### Finding the biaxial strain in the (010) plane that gives Ir2RuWO8 (Cmmm) a chosen strain normal to the plane

For Ir2RuWO8 (Cmmm), the goal is a strain normal to the plane of 0.23 %, with a tolerance of 0.05 %. The setting to vary is the biaxial strain in the (010) plane, and each run is a PBE calculation in VASP 6.6.1. The available runs cover -1, -0.5, +0.5 and +1 % and nothing in between.

A first run at -1 % returns 0.48 %. So far the result is too high, and a crystal that is stretched in a plane usually gets thinner across it. That points the search toward +0.5 %, where the value becomes -0.25 %.

A straight line through the last two runs reaches the target at about -0.49 %. The nearest available setting is -0.5 %, which gives 0.24 %. With the target reached within the tolerance, no further runs are needed. In total the search took three runs.